Question: which of 13 crystals that contain phosphorus has a bulk modulus of 171.55 GPa, within 6.00 GPa? The bulk modulus is calculated for one candidate at a time with PET-OMat-S in UPET.

From earlier calculations, the volume per atom of each candidate is:

| candidate | structure | volume per atom (Å³) |
|---|---|---|
| MgCuP | P-62m | 14.860 |
| Al3In3SbAs2P3 | Pm | 25.711 |
| CdSnAsP | Cc | 27.837 |
| B6PN5 | R3 | 6.886 |
| AlGa2P2N | P3m1 | 17.625 |
| Ga6As3PN2 | P1 | 18.424 |
| Ta2CrMoP4 | P3m1 | 14.704 |
| Al3In3Sb2AsP3 | Pmm2 | 26.696 |
| TiTaMoP3 | P3m1 | 15.221 |
| AlGa3P3N | Pmm2 | 17.989 |
| AlGa2Sb2P | Imm2 | 26.722 |
| BaZrPCl | R3m | 25.810 |
| KMgP | P4/nmm | 25.401 |

Guided by earlier results for crystals that contain phosphorus, where a larger volume per atom mostly came with a lower bulk modulus, the search picks candidates accordingly. Starting with CdSnAsP gives a bulk modulus of 48.46 GPa. Next, AlGa2P2N, picked for its smaller volume per atom of 17.625 Å³ because the last value was too low. It returns 89.22 GPa. Too low. Moving to a smaller volume per atom, the next candidate is Ta2CrMoP4 (14.704 Å³), which gives 194.45 GPa. A straight line through the last two results puts the target at a volume per atom of about 15.340 Å³. Of the remaining candidates, TiTaMoP3 comes nearest (15.221 Å³), and it gives 173.34 GPa. Target of 171.55 GPa met. This crystal is the one the search was after.